Question: which of 13 crystals that contain tantalum reaches an elastic constant C33 of 661.6 GPa, within 20.0 GPa? I answer it one calculation at a time, with PET-OMat-S in UPET 0.3.1.

Known mean nearest-neighbour distances of the candidates, from earlier calculations:

| candidate | structure | mean nearest-neighbour distance (Å) |
|---|---|---|
| Zr3Ta2Al | R32 | 3.035 |
| TaC | WC type | 2.275 |
| TaNbCrN3 | P3m1 | 2.130 |
| LiZrTa | P6_3/mmc | 2.752 |
| HfTaO4 | P-42_1m | 2.046 |
| Ta2NbMoP4 | P3m1 | 2.517 |
| TaAl10Fe | P312 | 2.719 |
| TaCrN2 | P-6m2 | 2.125 |
| Ta2In3 | P4/m | 2.914 |
| Ta6VSiC4 | P-6m2 | 2.294 |
| TaCrN2 | P-6 | 1.994 |
| TiTaIr2 | P4/mmm | 2.713 |
| Ti3TaNb4Ru8 | P4mm | 2.687 |

For crystals that contain tantalum, I know from earlier results that the elastic constant C33 is mostly lower when the mean nearest-neighbour distance is larger. I pick candidates accordingly.

1. The first calculation, for Zr3Ta2Al, gives 211.2 GPa.
2. Too low a result was obtained, and the next candidate, TaCrN2 (P-6m2), was picked for its smaller mean nearest-neighbour distance of 2.125 Å. Its result is 718.1 GPa.
3. Linear estimate: the target lies near a mean nearest-neighbour distance of 2.226 Å. The closest remaining candidate is TaC (2.275 Å), which gives 659.0 GPa.

This crystal fits, which ends the search.